The question is which share of P replaced by Sb brings the volume per atom of GaP (zinc blende) to 22.74 Å³ within 0.40 Å³. It is answered by runs with PBEsol in SIESTA. The available settings are limited to 0, 25, 50, 75 and 100 %.

The first run is at 100 % and gives 29.15 Å³. At the extreme setting of the first run, the value is too high. This leaves settings on one side only. The search moves to 75 %. It gives 26.79 Å³. The linear estimate from the last two runs is about 32 %. The next run uses the nearest available setting, 25 %, and gives 22.52 Å³. This matches the target of 22.74 Å³ within the tolerance. The search stops here.